Finding the pressure that gives BAs (zinc blende) a chosen minimum direct gap

At which pressure does the minimum direct gap of BAs (zinc blende) reach 3.393 eV, to within 0.007 eV? Calculations with WC in PySCF are used to find out. Before these calculations, the structures were relaxed with PBEsol. Runs are possible at 0, 4, 8, 12 and 16 GPa and at no other settings.

We begin at 0 GPa, which gives 3.316 eV.

With the first run already at an end of the range and its value too low, there was just one direction left to go. Moving that way to 8 GPa gave 3.391 eV.

The result falls within the tolerance, so no further runs are needed. In all, two runs were made.